Search over pressure for a target lattice parameter c of ScAlO3 (R3c)

The aim is to find the pressure at which ScAlO3 (R3c) has a lattice parameter c of 12.8636 Å to within 0.0100 Å. Each run is a PBEsol calculation in VASP. Runs are restricted to 0, 2.5, 5 and 7.5 GPa, with no intermediate settings possible.

A first calculation at 0 GPa returns 13.1417 Å. The current value is too high. It is known that pressure usually shortens the lattice parameters. Accordingly, 2.5 GPa comes next and yields 13.0445 Å. By a linear estimate, the target lies at about 7.2 GPa. The next run uses 7.5 GPa, the nearest available, and gives 12.8583 Å. With the result this close to 12.8636 Å, within the tolerance, no further runs are needed. The search took three runs.